Mean nearest-neighbour distance of BeO (P4_2/mnm) as a function of biaxial strain in the (100) plane

The mean nearest-neighbour distance of BeO (P4_2/mnm) was to be brought to 1.6232 Å, within 0.0020 Å, by choice of the biaxial strain in the (100) plane. The runs used r2SCAN in VASP 6.6.1. The set of settings was fixed in advance at 0, +1, +2 and +3 %, so runs could be made at these values only.

The run at 0 % came first and gave 1.6142 Å. With the value so far too low, the search moved to the side indicated by the physics, because stretching a crystal usually moves its atoms apart. The run at +1 % gave 1.6242 Å. This was within the tolerance, and the search ended after two runs.